The aim here is to find the biaxial strain in the (001) plane at which the strain normal to the plane of NaMgAs (P4/nmm) comes to -0.9 %, within 0.1 %. Each step is an LDA calculation run in CP2K 2026.2. Since calculations could be done at -2, -1, +1 and +2 % only, the question must be answered among these values.

At +2 %, the starting point, the result is -1.1 %. +1 % is the next choice: the value is too low, and a crystal that is stretched in a plane usually gets thinner across it. It yields -0.5 %. The results for the adjacent settings +1 % and +2 % straddle -0.9 %, and neither is close enough. Of the two, +2 % is nearer, giving -1.1 %. Drawing a straight line between the two results, one would expect to reach the target at about +1.7 %.